Finding the pressure at which Se2C (P4_2/mnm) reaches a wanted lattice parameter c

At which pressure does the lattice parameter c of Se2C (P4_2/mnm) reach 5.675 Å, within 0.020 Å? We answer this with HSE06+D3 calculations in VASP 6.6.1. Runs can be performed at 0, 1, 2, 3 and 4 GPa, but not at any intermediate setting.

The first calculation, at 3 GPa, yields 5.725 Å. The value we have is too high, and pressure usually shortens the lattice parameters. This places the next run at 4 GPa, which returns 5.621 Å. The search ends without a match. Results for 3 GPa and 4 GPa, two adjacent settings, enclose 5.675 Å but both miss the tolerance. We report 3 GPa, at 5.725 Å, as the closest, and estimate from a straight line that the target would be reached at about 3.5 GPa.